### Screening films with (110) faces that contain nitrogen by surface energy

I look for a surface energy of 0.803 J/m², within 0.080 J/m², among 12 films with (110) faces that contain nitrogen. Each candidate is calculated separately with PBE in CP2K.

Earlier calculations give the mean nearest-neighbour distance of each candidate:

```
candidate     crystal structure   film  mean nearest-neighbour distance (Å)
HfN(110)              rock salt  4.8 Å                                2.209
TiN(110)              rock salt  7.5 Å                                2.031
BN(110)             zinc blende  5.1 Å                                1.488
Ti2CN(110)               P4/mmm  8.5 Å                                2.076
YInN2(110)               P4/mmm  9.5 Å                                2.346
LuTiN2(110)              P4/mmm  6.7 Å                                2.162
ZrHfN2(110)              P4/mmm  6.9 Å                                2.216
ZrN(110)              rock salt  8.1 Å                                2.198
YScInN3(110)               I4mm  7.1 Å                                2.256
VN(110)             zinc blende  4.6 Å                                1.859
ScInN2(110)              P4/mmm  6.8 Å                                2.249
WMoN(110)                I4_1md  6.0 Å                                2.003
```

I rely on a trend seen in earlier results for films with (110) faces that contain nitrogen: a larger mean nearest-neighbour distance usually means a lower surface energy.

I start with Ti2CN(110). Its surface energy comes out at 1.417 J/m². The result is above the target, so the next pick has a larger mean nearest-neighbour distance. That is ScInN2(110), with 2.249 Å, and it gives 0.889 J/m². Linear estimate: the target lies near a mean nearest-neighbour distance of 2.277 Å. The closest remaining candidate is YScInN3(110) (2.256 Å), which gives 0.844 J/m². That is the crystal sought. I needed three runs to find it.